Which of 10 point defects in crystals that contain selenium has a change in volume per atom of −0.89 %, within 0.10 %? We calculate the change in volume per atom with rVV10 in the unnamed code, one candidate at a time.

We start from the distance to the site's neighbours of each candidate, which earlier calculations have already provided:

| candidate | crystal structure | defect | mean distance to neighbours (Å) |
|---|---|---|---|
| WMo3Te4Se4 | P3m1 | Bi-doped, cell of 36 atoms | 2.92 |
| PdSe2 | Pa-3 | Bi-doped, cell of 24 atoms | 2.76 |
| HgSe | P3_221 | Pb-doped, cell of 24 atoms | 3.02 |
| W3MoSe8 | P-6m2 | I-doped, cell of 48 atoms | 2.84 |
| VSe2 | CdI2 type | Br-doped, cell of 27 atoms | 2.70 |
| NbWSe4 | P-6m2 | Cr-doped, cell of 24 atoms | 2.54 |
| Ge4TeSeS2 | Pm | Bi-doped, cell of 32 atoms | 2.86 |
| HfSe2 | CdI2 type | Te-doped, cell of 27 atoms | 2.82 |
| InSe | R3m | B-doped, cell of 28 atoms | 2.26 |
| ZrTiSe4 | P2/m | As-doped, cell of 24 atoms | 2.64 |

Earlier results for point defects in crystals that contain selenium show that those with a larger distance to the site's neighbours mostly have a larger change in volume per atom. We use this to guide the choice of the next candidate. The search starts with Bi-doped WMo3Te4Se4, which gives −0.10 %. The value lies above the target. We therefore choose a crystal with a smaller distance to the site's neighbours, namely Bi-doped PdSe2 (2.76 Å), which gives 1.64 %. For Bi-doped PdSe2, the value moved away from the target, contrary to the rule of thumb. This shows that the distance to the site's neighbours does not decide everything, and we continue. Since the result is above the target, we look for a smaller distance to the site's neighbours. B-doped InSe, at 2.26 Å, gives −1.72 %. That is too low. Moving to a larger distance to the site's neighbours, we take Cr-doped NbWSe4, whose distance to the site's neighbours is 2.54 Å. Its result is −1.14 %. From a linear estimate, a distance to the site's neighbours of about 2.66 Å should hit the target. Of the remaining crystals, As-doped ZrTiSe4 is closest at 2.64 Å, and its result is −0.90 %. Since this is close enough to −0.89 %, we have found the crystal and stop here after five runs.